Using PBEsol in the unnamed code, we look for the share of O replaced by N at which the lattice parameter b of NbVO5 (Cc) equals 4.7751 Å to within 0.0010 Å. Keep in mind that calculations can be run only at 0, 3.33, 5 and 10 %, so the answer has to be one of these settings.

The first run, at 3.33 %, gives 4.7812 Å. Since the result is too high and the direction is not yet known, a second run follows at 10 %, giving 4.7992 Å.

A straight line through the last two runs reaches the target at about 1.1 %. The nearest available setting is 0 %, which gives 4.7749 Å. This is within the tolerance, so the search ends here.